## Screening of films with (001) faces that contain oxygen for a prescribed work function

Among 15 films with (001) faces that contain oxygen, a crystal with a work function of 2.603 eV (tolerance 0.200 eV) is sought. Each candidate is calculated separately with PBEsol in the unnamed code.

The mean nearest-neighbour distance of each candidate, known from earlier calculations, is listed below.

<table>
<tr><th>candidate</th><th>crystal structure</th><th>film</th><th>mean nearest-neighbour distance (Å)</th></tr>
<tr><td>AlWO4(001)</td><td>P2_1/c</td><td>10.0 Å</td><td>1.860</td></tr>
<tr><td>Sr2CrO4(001)</td><td>I4/mmm</td><td>6.3 Å</td><td>2.104</td></tr>
<tr><td>BaSrVO4(001)</td><td>–</td><td>13 Å, Ba at the surface</td><td>2.108</td></tr>
<tr><td>Nb2Cu3O8(001)</td><td>P-1</td><td>17.3 Å</td><td>1.886</td></tr>
<tr><td>Nb4O5(001)</td><td>P4_2/nmc</td><td>9.6 Å</td><td>2.046</td></tr>
<tr><td>SrCaVO4(001)</td><td>–</td><td>13 Å, Ca at the surface</td><td>2.071</td></tr>
<tr><td>CsSeO4(001)</td><td>I4_1/amd</td><td>14.6 Å</td><td>1.891</td></tr>
<tr><td>VInO3(001)</td><td>Pnma</td><td>7.8 Å</td><td>1.952</td></tr>
<tr><td>Ti2WO5(001)</td><td>–</td><td>10 Å, W at the surface</td><td>1.881</td></tr>
<tr><td>SrNiO2(001)</td><td>Cmcm</td><td>3.7 Å</td><td>1.964</td></tr>
<tr><td>LaRhO3(001)</td><td>Pnma</td><td>8.1 Å</td><td>2.076</td></tr>
<tr><td>Na2LiNi3O6(001)</td><td>P-1</td><td>18.6 Å</td><td>1.956</td></tr>
<tr><td>AuO(001)</td><td>C2/c</td><td>10.2 Å</td><td>1.972</td></tr>
<tr><td>CoNi2O3(001)</td><td>Immm</td><td>8.9 Å</td><td>1.957</td></tr>
<tr><td>Rh2WO6(001)</td><td>P4_2/mnm</td><td>4.5 Å</td><td>1.916</td></tr>
</table>

In earlier results for films with (001) faces that contain oxygen, crystals with a larger mean nearest-neighbour distance mostly had a smaller work function, and this is used to direct the search.

Candidate 1: Nb4O5(001). Calculated work function: 4.103 eV. Above target. Selecting a larger mean nearest-neighbour distance: BaSrVO4(001), mean nearest-neighbour distance 2.108 Å, result 1.107 eV. Joining the last two results by a straight line gives a mean nearest-neighbour distance of about 2.077 Å for the target. The closest candidate left is LaRhO3(001), at 2.076 Å, which yields 4.225 eV. From a linear estimate, the target corresponds to a mean nearest-neighbour distance near 2.093 Å. Sr2CrO4(001), with 2.104 Å, is the nearest remaining choice and gives 2.540 eV. This crystal is the one sought, and the search ends.